Tuning the lattice parameter c of Ta3NbCN3 (Cm) through the pressure

The aim of this part of the work was to locate the pressure for which the lattice parameter c of Ta3NbCN3 (Cm) equals 5.457 Å within a tolerance of 0.006 Å. The calculations were carried out with PBEsol in VASP 6.6.1. Since runs are possible only at 0, 3, 6 and 12 GPa, the answer is restricted to these values.

At 6 GPa, the initial run gives 5.424 Å. It is known that pressure usually shortens the lattice parameters. As the current result was too low, this pointed to 3 GPa as the next setting, and the run there gave 5.454 Å. This is close enough to the target of 5.457 Å to fall within the tolerance, which ended the search.